A screen of crystals that contain titanium for a chosen shear modulus

Which of 16 crystals that contain titanium has a shear modulus of 155 GPa, within 5 GPa? The shear modulus is calculated for one candidate at a time with PET-OMAD-S in UPET.

The table below lists the formation energy of the candidates, as obtained in earlier calculations.

| candidate | structure | formation energy (eV/atom) |
|---|---|---|
| TiNbSi2Ge2 | F222 | −0.56 |
| Ti3Ga | P6_3/mmc | −0.35 |
| Ti3GaC2 | P6_3/mmc | −0.89 |
| HfTiSi4 | F222 | −0.61 |
| Ti2NbAl5 | P4/mmm | −0.36 |
| Ti2Ta4WC7 | Cm | −0.69 |
| Ti2Al5Mo | Pmm2 | −0.33 |
| HfTiSiGe | Pmm2 | −0.53 |
| ZrTiN | Cmmm | −1.45 |
| TiS | NiAs type | −1.60 |
| Ti2GaCu | P4/mmm | −0.29 |
| Ti3V2N5 | R-3m | −1.65 |
| Ti2TaRu3 | P4/mmm | −0.61 |
| Ti4Mo3N7 | C2/m | −1.29 |
| TiVB2 | Amm2 | −0.90 |
| ZrTi6N7 | R-3m | −1.94 |

For crystals that contain titanium, earlier results indicate that the shear modulus is mostly lower when the formation energy is higher. The search makes use of this. Starting with Ti2Al5Mo, we obtain a shear modulus of 72 GPa. The result lies below the target. Moving to a lower formation energy, we calculate Ti4Mo3N7 (formation energy −1.29 eV/atom) and find 126 GPa. A straight line through the last two results puts the target at a formation energy of about −1.81 eV/atom. Of the crystals left, ZrTi6N7 comes nearest, with −1.94 eV/atom, and gives 158 GPa. This value agrees with the target of 155 GPa within the tolerance, so this crystal is the one looked for.